The question is at which biaxial strain in the (001) plane the density of In3As2P (Pmm2) reaches 5.322 g/cm³, within 0.010 g/cm³. We answer it with r2SCAN calculations in the unnamed code. Each run must use one of the settings -2, -1, 0, +1 and +2 %. Other settings are not available.

We begin with 0 %, which yields 5.278 g/cm³. Known from physics: stretching a crystal usually lowers its density. With the current value too low, the search moves to -1 % and obtains 5.327 g/cm³. This lies within the tolerance around the target of 5.322 g/cm³, so the search ends after two runs.